Using LDA in VASP, candidates from 14 crystals that contain germanium are calculated one after the other until one has a minimum direct gap within 0.2 eV of 4.6 eV. Previous calculations give these mean nearest-neighbour distances for the candidates.

```
candidate          mean nearest-neighbour distance (Å)
Sc2HfGeO7 (Cm)                                  1.8646
GeTe (rock salt)                                2.9383
SiGe9 (Imm2)                                    2.4260
LuTaGe2O6 (Fm-3m)                               2.1449
SiGeO4 (Pmn2_1)                                 1.8034
Si3GeO8 (P2/m)                                  1.7841
GeSnTe2 (R3m)                                   2.9622
Si3Ge (R-3m)                                    2.3561
MgGeS3 (R-3)                                    2.3981
MgZnGe2O6 (R3)                                  1.8873
KGe3P3 (Pmc2_1)                                 2.4520
ZrHf2GeO8 (Pmm2)                                1.9947
BaAlGeH (P3m1)                                  2.1367
Si3GeO8 (P3)                                    1.6197
```

For crystals that contain germanium, past results show a larger mean nearest-neighbour distance usually together with a smaller minimum direct gap. Candidates are picked accordingly.

Starting with LuTaGe2O6, the result is 1.5 eV. The result lies below the target, so the search moves to a smaller mean nearest-neighbour distance. Si3GeO8 (P3), at 1.6197 Å, gives 4.6 eV. That matches the target within tolerance, and the search ends with this crystal.